**Which pressure brings ZrTi2Pb3O9 (Cmmm) to the wanted lattice parameter b**

You wanted to know at which pressure ZrTi2Pb3O9 (Cmmm) has a lattice parameter b of 17.0851 Å, to within 0.0100 Å. I ran MACE-MPA-0 in MACE 0.3.16 at several settings to find out. Runs are possible at 0, 2.5, 5 and 7.5 GPa and at no setting in between.

I started at 0 GPa, which gave 17.1962 Å.

With the current value too high, and given that pressure usually shortens the lattice parameters, the sensible next step was 5 GPa. It produced 16.9980 Å.

Drawing a straight line through the last two results puts the target near 2.8 GPa, so I went to the closest setting, 2.5 GPa, and got 17.0904 Å.

This lands close enough to the target of 17.0851 Å, and the search ended after three runs.